Which of 8 iodine-doped crystals that contain sulfur has a substitution energy of 0.35 eV, within 0.06 eV? To find out, we calculate the substitution energy with MACE-MPA-0+D3(BJ) in MACE 0.3.16, one candidate at a time. The following table gives, for each candidate, the distance to the site's neighbours found in earlier calculations.

```
candidate  crystal structure                     defect  mean distance to neighbours (Å)
W3MoSe5S3               P3m1  I-doped, cell of 36 atoms                           2.7330
WMoSe2S2                P3m1  I-doped, cell of 24 atoms                           2.7586
MoS2                     R3m  I-doped, cell of 48 atoms                           2.7180
CuBS2                  I-42d  I-doped, cell of 32 atoms                           2.3956
W4SeS7                  P3m1  I-doped, cell of 48 atoms                           2.7179
Sn2SeS3                 P3m1  I-doped, cell of 24 atoms                           3.0465
MoSeS                     Cm  I-doped, cell of 24 atoms                           2.7448
Bi2Te2S                 R-3m  I-doped, cell of 35 atoms                           3.2229
```

For iodine-doped crystals that contain sulfur, earlier results show that the distance to the site's neighbours and the substitution energy mostly move in opposite directions, so that a larger distance to the site's neighbours goes with a lower substitution energy. We used this trend to pick the next candidate. Our first choice is I-doped CuBS2, with a calculated substitution energy of 2.21 eV. That is too high. The next candidate should have a larger distance to the site's neighbours, so we choose I-doped WMoSe2S2, with 2.7586 Å, and obtain 0.84 eV. We need to bring the value down, so the next crystal should have a larger distance to the site's neighbours. We pick I-doped Sn2SeS3 (3.0465 Å) and get 0.17 eV. After three runs, the search ends without a match. The results so far and the rule that guided the search indicate that the crystal we want should have a distance to the site's neighbours between 2.7586 Å and 3.0465 Å. None of the candidates left untried falls in that range, however. The closest result came from I-doped Sn2SeS3, at 0.17 eV.